## Finding the biaxial strain in the (0001) plane at which Si7SnC8 (P3m1) has the desired effective electron mass

The aim is to find the biaxial strain in the (0001) plane at which the effective electron mass of Si7SnC8 (P3m1) comes to 0.75 mₑ, within 0.01 mₑ. Calculations with GFN1-xTB in tblite 0.8.0 are used for this. Calculations are possible at -2.4, -1.2, 0, +1.2 and +2.4 % and at no other settings.

The initial run at -2.4 % gives a value of 0.82 mₑ. The first value, obtained at the extreme setting, exceeds the target. Only one side is left open, and the next run, with -1.2 %, gives 0.78 mₑ. From a straight line through the last two points, about -0.3 % is expected to meet the target. The nearest setting is 0 %, and it gives 0.74 mₑ. The result lies within the tolerance of the target value, so the search is complete after three runs.